The goal is the strain along [001] under uniaxial stress that brings the mean nearest-neighbour distance of BeGeP2 (I-42d) to 2.231 Å, with a tolerance of 0.001 Å. The runs use RPBE in VASP. We can run calculations only at -3, -1.5, 0, +1.5 and +3 %.

At 0 %, the first calculation yields 2.236 Å. The current result is too high, and stretching a crystal usually moves its atoms apart. The next run therefore uses -1.5 % and yields 2.230 Å. With the result inside the tolerance around the target of 2.231 Å, the search finishes after two runs. An interpolation between the runs places a value of exactly 2.231 Å near -1.25 %.